## Dependence of the mean nearest-neighbour distance of TaWMo2Se8 (Pmm2) on biaxial strain in the (010) plane

A target mean nearest-neighbour distance of 2.5488 Å for TaWMo2Se8 (Pmm2), within 0.0010 Å, is approached by varying the biaxial strain in the (010) plane, with each run computed using GFN1-xTB in tblite 0.8.0. Runs could be performed at 0, +1, +2 and +3 % only.

A value of 2.5416 Å results from the initial calculation at 0 %.

The value obtained so far was too low. Since stretching a crystal usually moves its atoms apart, the search was moved to +2 %, where 2.5562 Å was obtained.

A linear estimate from the last two runs places the target near +1.0 %, so the closest available setting, +1 %, is used next and yields 2.5486 Å.

This result is within the tolerance, so the search was concluded.